At which biaxial strain in the (001) plane does the mean nearest-neighbour distance of Ga3In5O12 (P1) reach 2.029 Å, to within 0.001 Å? Calculations with PET-OMAD-S in UPET answer the question. The available runs cover -1, 0, +1 and +2 % and nothing in between.

Starting from -1 %, the calculation gives 2.008 Å. It is known that stretching a crystal usually moves its atoms apart. With the current value too low, the search moves to 0 % and obtains 2.016 Å.

A straight line through the last two runs reaches the target at about +1.6 %. The nearest available setting is +2 %, which gives 2.029 Å. This lies close enough to the target to end the search.

All of the runs discussed above are gathered here in the order they were performed.

| strain (%) | mean nearest-neighbour distance (Å) |
|---|---|
| -1 | 2.008 |
| 0 | 2.016 |
| 2 | 2.029 |